# Candidate search for a specified electron affinity among single layers

Among 8 single layers, a crystal with an electron affinity of 5.2 eV, within 0.1 eV, was sought. Candidates were calculated one after another using PBE in Quantum ESPRESSO. The geometries had been relaxed with a different method, r2SCAN, prior to these calculations.

For each candidate, band gap was available from earlier calculations and is shown here.

| candidate | band gap (eV) |
|---|---|
| ZrSeS | 0.8 |
| GaIn5Te6 | 1.4 |
| Ga2InTe3 | 1.5 |
| SnSeS | 1.0 |
| GaInTe2 | 1.5 |
| InTe | 1.5 |
| HfS2 | 1.4 |
| Ga3In3Te2Se4 | 1.4 |

In earlier results for single layers, a smaller electron affinity was mostly found where the band gap was larger. This trend guided the search. The search began with InTe, whose electron affinity came out as 3.9 eV. The value was too low. The search moved to a smaller band gap with SnSeS (1.0 eV), which gave 5.2 eV. This crystal met the tolerance, and the search ended with it. In total, two runs were made.